The electron affinity of 10 films that contain tellurium is calculated one candidate at a time, with HSE06@PBE in GPAW, until one reaches 3.515 eV within 0.030 eV. The crystal structures had been relaxed with r2SCAN before these calculations. The table gives the band gap of every candidate from earlier calculations.

```json
[
  {"candidate": "Zn3TeSeS(100)", "crystal structure": "Imm2", "film": "4.0 Å", "band gap (eV)": 2.82},
  {"candidate": "Zn2BeTeS2(010)", "crystal structure": "Imm2", "film": "5.9 Å", "band gap (eV)": 1.75},
  {"candidate": "MgCdTe2(11-20)", "crystal structure": "P3m1", "film": "9.2 Å", "band gap (eV)": 2.75},
  {"candidate": "Sn2TeSe(11-20)", "crystal structure": "R-3m", "film": "8.7 Å", "band gap (eV)": 1.10},
  {"candidate": "MgHg2Te3(100)", "crystal structure": "I-4m2", "film": "4.6 Å", "band gap (eV)": 2.17},
  {"candidate": "BaTeO3(001)", "crystal structure": "P2_1/m", "film": "20.3 Å", "band gap (eV)": 3.84},
  {"candidate": "CdPbTeS(11-20)", "crystal structure": "R3m", "film": "8.4 Å", "band gap (eV)": 1.79},
  {"candidate": "PbTe(001)", "crystal structure": "rock salt", "film": "12.9 Å", "band gap (eV)": 1.44},
  {"candidate": "MgHgTe2(11-20)", "crystal structure": "R3m", "film": "9.2 Å", "band gap (eV)": 1.98},
  {"candidate": "ZnCd2Te3(100)", "crystal structure": "Imm2", "film": "8.9 Å", "band gap (eV)": 2.23}
]
```

For films that contain tellurium, earlier results link a larger band gap to a smaller electron affinity in most cases. The choice follows this rule.

The search starts with MgHgTe2(11-20), which gives 3.803 eV.

The value lies above the target, so MgHg2Te3(100) is chosen for its larger band gap, 2.17 eV. It yields 3.529 eV.

This is within the tolerance, and the search stops at this crystal after two runs.